**Finding the biaxial strain in the (100) plane at which Ca2SiO4 (Pnma) reaches a target strain normal to the plane**

We want a strain normal to the plane of 2.56 % for Ca2SiO4 (Pnma), within 0.20 %. The setting to change is the biaxial strain in the (100) plane. All runs are rigid-ion Morse calculations in LAMMPS 22 Jul 2025. We can only run the calculation at -2, -1, +1 and +2 %. No other settings are available.

Our first calculation is at +2 %. It yields -2.35 %. The last run gives a value that is too low. The next setting follows from the fact that a crystal that is stretched in a plane usually gets thinner across it. It is +1 %, and it gives -1.20 %. A straight line through the last two runs reaches the target at about -2.3 %. The nearest available setting is -2 %. It gives 2.45 %. That is within the tolerance, so the search stops here.